Which of the crystals of space group R3m that contain oxygen has the wanted band gap

There are 11 crystals of space group R3m that contain oxygen to choose from. The target is a band gap of 4.615 eV, with a tolerance of 0.090 eV. The candidates are calculated one after another with PBE+D3(BJ) in GPAW.

We begin with known values. The following table gives the mean nearest-neighbour distance of each candidate from earlier calculations.

| candidate | mean nearest-neighbour distance (Å) |
|---|---|
| TaVWMoO11 | 1.782 |
| TaNbMo2O11 | 1.804 |
| WO2 | 2.045 |
| PtSO | 2.210 |
| CeZrS2O2 | 2.358 |
| Ta2WMoO11 | 1.815 |
| NiSO | 2.052 |
| BaCO3 | 1.587 |
| AlBiO3 | 1.951 |
| PdSO | 2.198 |
| TaVMo2O11 | 1.776 |

Earlier results for crystals of space group R3m that contain oxygen show a trend. Those with a larger mean nearest-neighbour distance mostly have a smaller band gap. We use this to guide the choice.

1. The search begins with TaVWMoO11. Its band gap is 1.319 eV.
2. Since the value is too low, the search moves to a smaller mean nearest-neighbour distance. The next candidate is BaCO3, with 1.587 Å. It gives 4.588 eV.

The search ends with BaCO3. Its value of 4.588 eV meets the target.